Target: a uniaxial stress of -2.04 GPa for GeSeS (P3m1), within 0.20 GPa. Setting: strain along [11-20] under uniaxial stress. Method: PBE+D3(BJ) in the unnamed code. Calculations are available only at -2, -1, +1 and +2 %.

The search begins at -1 %, with a result of -1.00 GPa.

Because more stretching needs more tensile stress, a result that is too high points to -2 %. That setting gives -2.11 GPa. The tolerance is met, and the search ends here.